To find which of 13 crystals of four elements has a minimum direct gap of 2.27 eV within 0.06 eV, I calculated the minimum direct gap for one candidate at a time with PBEsol+D3 in GPAW 26.7.0. Before these calculations, the structures had been relaxed with a different method, PBEsol.

For each candidate the mean atomic mass is already available:

```
candidate          mean atomic mass (u)
K2CuAuO4 (Amm2)                   50.34
Al3InSn2O8 (Cm)                   40.08
Al3InCd2O8 (Cm)                   39.18
Al7GaSb4As4 (Cm)                  65.33
NaCuH2O2 (C2)                     20.09
KCuH2O2 (C2)                      22.78
Zn3SnSe2S2 (Cmm2)                 67.11
ZnGa6SiN8 (Pm)                    38.99
MgIn2Se2S2 (C2)                   68.00
CsCuH2O2 (C2)                     38.41
RbCuH2O2 (C2)                     30.50
Al2GaInN4 (P3m1)                  36.82
Zn3CdSe2S2 (Cmm2)                 66.33
```

Looking at earlier results for crystals of four elements, the ones with a higher mean atomic mass mostly show a smaller minimum direct gap, so the mean atomic mass serves as a guide in the choice.

For Al7GaSb4As4, the first one tried, the minimum direct gap is 0.46 eV.

The result is below the target, so I moved to a crystal with a lower mean atomic mass, namely NaCuH2O2 (20.09 u). That gives 2.29 eV.

So this crystal is the one, found after two runs.